## Finding the biaxial strain in the (001) plane that gives Al4As3P (Pmm2) its target volume per atom

We want the biaxial strain in the (001) plane at which the volume per atom of Al4As3P (Pmm2) comes to 21.91 Å³, give or take 0.02 Å³, and we are finding it with GFN1-xTB in tblite 0.8.0. We can carry out the calculations at 0, +0.75, +1.5 and +2.25 %, and at no other settings.

First up is the run at 0 %, which gives 21.55 Å³.

Our current value is too low, and stretching a crystal usually gives it more volume. That tells us which side to search, so the next setting was +0.75 %, giving 21.68 Å³.

A straight line through the last two runs reaches the target at about +2.08 %. The nearest setting we can use is +2.25 %, which gives 21.90 Å³.

This is close enough to the target of 21.91 Å³, and we stop after three runs.